Which of 12 crystals of two elements has a Debye temperature of 145.65 K, within 20.00 K? The Debye temperature is calculated with rev-vdW-DF2 in CP2K 2026.2 for one candidate at a time. Earlier calculations provide the volume per atom for every candidate, as collected in the following table.

| candidate | volume per atom (Å³) |
|---|---|
| HfRu (CsCl type) | 16.864 |
| TaC (rock salt) | 11.001 |
| SiO2 (P6_222) | 13.809 |
| ScAg (CsCl type) | 19.874 |
| SnC (zinc blende) | 16.697 |
| LiCl (zinc blende) | 20.590 |
| RuBi2 (Pnnm) | 25.245 |
| AgPt3 (Cu3Au type) | 15.805 |
| InSb (zinc blende) | 36.596 |
| LaSn3 (Cu3Au type) | 28.984 |
| BaSe3 (Cmcm) | 33.972 |
| ZrZn (CsCl type) | 18.368 |

Earlier results for crystals of two elements show that those with a larger volume per atom mostly have a lower Debye temperature, which guides the choice among these candidates.

To begin with, RuBi2 is calculated and yields 245.02 K. Too high a result calls for a larger volume per atom, and BaSe3, with 33.972 Å³, gives 137.41 K. Since this is within the tolerance of the target value, this crystal is the one that was looked for, found after two runs.